Runs with r2SCAN in the unnamed code are used to find the share of Hf replaced by Zr that brings the lattice parameter a of CaHfN2 (R-3m) to 3.300 Å, within 0.002 Å. Calculations are available only at 0, 33.3, 66.7 and 100 %.

At 0 %, the first run gives 3.279 Å. Too low at the end of the range: the first run leaves only one side to search. Running 33.3 % next gives 3.289 Å.

Through the last two results, a straight line meets the target at about 70 %, so the next run is at 66.7 %. It gives 3.300 Å. That is close enough to 3.300 Å. The search needed three runs in all.